Which of 12 crystals of space group Imm2 that contain sulfur has a density of 5.71 g/cm³, within 0.20 g/cm³? Runs with PET-MAD-S 1.6 in UPET test one candidate at a time. The mean atomic mass is already known for each candidate:

| candidate | mean atomic mass (u) |
|---|---|
| Be4CdSe4S | 49.6 |
| Zn2HgSeS2 | 79.1 |
| Hf2SeS | 117.0 |
| SnPb4SeS4 | 115.5 |
| Zr2SeS | 73.4 |
| HfReTe2S2 | 114.0 |
| MgCd2S3 | 57.6 |
| Ga2S3 | 47.1 |
| Cd2HgTe2S | 118.8 |
| Pb5Te2Se2S | 148.1 |
| Cu2GeS3 | 49.3 |
| ZnHg2S3 | 93.8 |

Among crystals of space group Imm2 that contain sulfur, a higher mean atomic mass mostly goes with a higher density, according to earlier results. We use this to choose the next candidate. Run 1 is for HfReTe2S2. It gives 7.70 g/cm³. Above the target. Next candidate: Zn2HgSeS2, with a lower mean atomic mass of 79.1 u. Result: 5.80 g/cm³. The run for Zn2HgSeS2 gives 5.80 g/cm³. The target is met. Total: two runs.